At which thickness of a film with (111) faces does the density of states near the Fermi level of Rb2WCl6 (Fm-3m) come to 1.22 states/eV per atom, within 0.01 states/eV per atom? Calculations with PBEsol in Quantum ESPRESSO 7.5 give the answer. Calculations are available only at the following settings: 5.7, 11.4, 17 and 22.7 Å.

A first calculation at 5.7 Å yields 1.29 states/eV per atom.

With the first run at the edge of the range and its value too high, there is just one direction left. We continue with 17 Å and obtain 1.19 states/eV per atom.

The target lies between the results at 5.7 Å and 17 Å, so the next run is at 11.4 Å, between the two. It gives 1.22 states/eV per atom.

That is close enough to the target of 1.22 states/eV per atom, and the search ends after three runs.

The table below lists every run described above, in the order in which it was made.

\begin{tabular}{lr}
\hline
thickness (Å) & DOS within 0.2 eV of the Fermi level (states/eV per atom) \\
\hline
5.7 & 1.29 \\
17 & 1.19 \\
11.4 & 1.22 \\
\hline
\end{tabular}